Picking out one of the point defects in crystals that contain selenium by its change in volume per atom

Among 10 point defects in crystals that contain selenium, I'm looking for one whose change in volume per atom comes to 2.21 %, within 0.10 %. Method: PBE+D3(BJ) in VASP, one candidate per run. We already have the distance to the site's neighbours for all candidates from earlier calculations:

| candidate | crystal structure | defect | mean distance to neighbours (Å) |
|---|---|---|---|
| Hf5Se2S8 | P-3m1 | As-doped, cell of 45 atoms | 2.6784 |
| TaNbSe3S | P3m1 | Lu-doped, cell of 24 atoms | 2.7032 |
| Al4TeSe2S | P3m1 | Bi-doped, cell of 32 atoms | 2.7623 |
| WSeS | P-6m2 | Bi-doped, cell of 36 atoms | 2.8850 |
| Sb4Te3Se3 | P-1 | Cl-doped, cell of 30 atoms | 3.1321 |
| TaWSe2S2 | P-6m2 | Ga-doped, cell of 24 atoms | 2.4977 |
| PtSe2 | CdI2 type | As-doped, cell of 27 atoms | 2.5269 |
| Mo2Se3S | Pmn2_1 | As-doped, cell of 24 atoms | 2.5242 |
| PtSn2Se5S | Cm | 6.67% As | 2.6502 |
| BiSbSe2Br2 | P2_1/m | As-doped, cell of 24 atoms | 2.7272 |

Guide for the choice: in earlier results for point defects in crystals that contain selenium, those with a larger distance to the site's neighbours mostly also have a larger change in volume per atom.

Starting with PtSn2Se5S with 6.67% As, the calculated change in volume per atom is -2.35 %.

Too low. Going to a larger distance to the site's neighbours, I picked Bi-doped WSeS (2.8850 Å), which gives 2.25 %.

This crystal fits the target of 2.21 %. The search ends here.